# A search among crystals that contain lanthanum for a prescribed volume per atom

Which of 12 crystals that contain lanthanum has a volume per atom of 17.87 Å³ (tolerance 0.60 Å³)? Candidates are evaluated sequentially with PBE in SIESTA. The mean atomic mass of each candidate is known beforehand and listed below.

<table>
<tr><th>candidate</th><th>structure</th><th>mean atomic mass (u)</th></tr>
<tr><td>La2AlNiO6</td><td>R-3</td><td>45.95</td></tr>
<tr><td>LaIr2</td><td>cubic Laves</td><td>174.45</td></tr>
<tr><td>KLaHf2Se6</td><td>P4/mmm</td><td>100.88</td></tr>
<tr><td>La6ZnInC2</td><td>P4/mmm</td><td>103.77</td></tr>
<tr><td>LaCrSb3</td><td>Pbcm</td><td>111.24</td></tr>
<tr><td>LiLaHf3PbO9</td><td>P3m1</td><td>68.83</td></tr>
<tr><td>LaLuMgO4</td><td>I4mm</td><td>57.45</td></tr>
<tr><td>LaFe2Si2</td><td>I4/mmm</td><td>61.35</td></tr>
<tr><td>LaCuO2</td><td>R-3m</td><td>58.61</td></tr>
<tr><td>CaLa2TiO6</td><td>R-3</td><td>46.18</td></tr>
<tr><td>LiLaSi3</td><td>I4mm</td><td>46.02</td></tr>
<tr><td>LaRu2P2</td><td>I4/mmm</td><td>80.60</td></tr>
</table>

Candidates are ordered using a trend found earlier for crystals that contain lanthanum, in which a higher mean atomic mass mostly goes with a larger volume per atom. The first candidate, CaLa2TiO6, gives a volume per atom of 13.96 Å³. The value falls short of the target. LiLaHf3PbO9, whose mean atomic mass is higher at 68.83 u, is calculated next. It gives 14.28 Å³. The last value lies below the target. Moving to a higher mean atomic mass, KLaHf2Se6 (100.88 u) is calculated, and 28.09 Å³ is obtained. A straight line through the last two results places the target at a mean atomic mass of about 77.16 u. The closest remaining candidate is LaRu2P2 (80.60 u), which gives 17.90 Å³. As this result lies within tolerance of the target value, this crystal is the one sought.